### LuGa3O6 (Cm): volume per atom controlled by biaxial strain in the (010) plane

The target is a volume per atom of 12.50 Å³ for LuGa3O6 (Cm), to within 0.03 Å³. The setting varied is biaxial strain in the (010) plane, and each run uses PBE in VASP. Calculations are available only at the following settings: -1.2, 0, +1.2 and +2.4 %.

A first calculation at 0 % returns 12.09 Å³. Given that stretching a crystal usually gives it more volume, and that the present result is too low, the search continues with +2.4 %. The value there is 12.52 Å³. The search is complete after two runs, since the result lies within the tolerance.